### Tuning the density of PtS (P4_2/mmc) by varying the biaxial strain in the (001) plane

The task is to find the biaxial strain in the (001) plane that gives PtS (P4_2/mmc) a density of 10.43 g/cm³ within 0.02 g/cm³. Each run is a PBEsol calculation in ABINIT 10.8.3. Runs are restricted to the following settings: -2, -1, 0, +1 and +2 %.

Starting at −1 %, the result is 10.31 g/cm³.

So far the value is too low. The next setting follows from the fact that stretching a crystal usually lowers its density, which points to −2 %. Its result is 10.43 g/cm³.

That is within the tolerance, so the search stops here.